# Searching crystals that contain mercury for a target bulk modulus

The question here is which of the 15 crystals that contain mercury comes to a bulk modulus of 50.6 GPa, to within 1.0 GPa. Calculations are done one candidate at a time, with LDA in VASP.

The candidates and their volumes per atom, as obtained in earlier calculations, are as follows:

```
candidate           volume per atom (Å³)
Hg4Te3Se (P-43m)                    32.2
HgS (wurtzite)                      24.8
Hg2SeS (P-4m2)                      26.5
Hg6TeSe3S2 (P3m1)                   27.9
ZnHg (P4/mmm)                       18.0
Hg2TeSe (P3m1)                      30.9
MgHgSe2 (P-4m2)                     26.7
HgTe (zinc blende)                  33.6
Ag3Hg (Cu3Au type)                  17.0
SrHg (CsCl type)                    28.8
Hg4TeSe2S (Amm2)                    28.6
Au2HgSiTe4 (I-42m)                  29.6
CdHg3Te4 (Pm-3m)                    26.4
Cd3HgSe4 (P-43m)                    27.5
HgSe (zinc blende)                  28.2
```

Among crystals that contain mercury, a larger volume per atom has mostly gone with a lower bulk modulus in earlier results. The search used this as a guide.

The first candidate is Hg4TeSe2S, with a bulk modulus of 55.4 GPa. To bring the value down, a candidate with a larger volume per atom is needed. Au2HgSiTe4, whose volume per atom is 29.6 Å³, gives 60.0 GPa. Against expectation, Au2HgSiTe4 took the result away from the target. Clearly more than volume per atom is involved. The search proceeds with the remaining candidates. With the result too high, the next choice is Hg4Te3Se, which has a larger volume per atom (32.2 Å³). The calculation gives 49.3 GPa. Taking the last two results as points on a straight line places the target at a volume per atom near 31.9 Å³. With 30.9 Å³, Hg2TeSe is the nearest remaining candidate. It gives 50.9 GPa. That matches 50.6 GPa closely enough, so the search stops after four runs.